Using r2SCAN+rVV10 in VASP, we search 9 sheets that contain molybdenum for one with an electron affinity of 4.60 eV, allowing a deviation of 0.04 eV. Candidates are calculated one at a time. The table below collects the mean nearest-neighbour distance of the candidates, taken from earlier calculations.

\begin{tabular}{lrr}
\hline
candidate & form & mean nearest-neighbour distance (Å) \\
\hline
Mo2SeS3 & 2 layers & 2.42 \\
Hg2MoO4 & single layer & 1.90 \\
WMoTe3Se & 2 layers & 2.63 \\
MoO3 & 2 layers & 1.76 \\
WMoSe4 & single layer & 2.53 \\
WMoSe2S2 & single layer & 2.45 \\
CdMoTeO6 & 2 layers & 1.86 \\
MoTe2 & turned 180°, Te over Mo & 2.72 \\
MoSe2 & 3 layers & 2.53 \\
\hline
\end{tabular}

Earlier results for sheets that contain molybdenum show that those with a larger mean nearest-neighbour distance mostly have a smaller electron affinity. We use this to guide the choice of the next candidate.

For WMoTe3Se, the first candidate, the calculated electron affinity is 3.98 eV. Too low. The next choice is Mo2SeS3, with a smaller mean nearest-neighbour distance of 2.42 Å, and it yields 4.52 eV. The value lies below the target. We therefore choose a crystal with a smaller mean nearest-neighbour distance, namely Hg2MoO4 (1.90 Å), which gives 4.62 eV. This result meets the tolerance, so this crystal is the one we wanted.